### Finding a crystal with a wanted formation energy among crystals that contain magnesium

Among 15 crystals that contain magnesium, which has a formation energy of -1.2769 eV/atom? We accept a deviation of 0.1000 eV/atom. The formation energy comes from SevenNet-l3i5 calculations in SevenNet, one candidate at a time.

Earlier calculations give the volume per atom of each candidate:

```
candidate          structure  volume per atom (Å³)
Mg4ZrTiO8               C2/m                 11.64
MgZnHg2Se4             I-42m                 28.08
Lu2MgTiO6             P4/mmm                 11.31
MgHgF4                  Cmmm                 14.31
MgZnSi2O6                 R3                  9.19
MgZn2Au3               P-3m1                 16.86
MgSnO2                P4_2mc                 18.66
MgCd2Se3              P6_3mc                 28.99
MgCdTe2                  R3m                 35.50
Mg2Al5                I4/mmm                 18.04
Mg4N                   Pm-3m                 16.58
NaMgF3      cubic perovskite                 12.35
Mg5TeS4                 I4/m                 19.52
MgBi2O6             P4_2/mnm                 13.41
La2MgHfO6                R-3                 13.32
```

In crystals that contain magnesium, a larger volume per atom tends to come with a higher formation energy. Earlier results show this, and it steers the next pick.

1. First comes MgZnHg2Se4, with a result of -0.5686 eV/atom.
2. The result exceeds the target, so a smaller volume per atom is needed. Mg5TeS4 has 19.52 Å³ and gives -1.2400 eV/atom.

This is the crystal we looked for.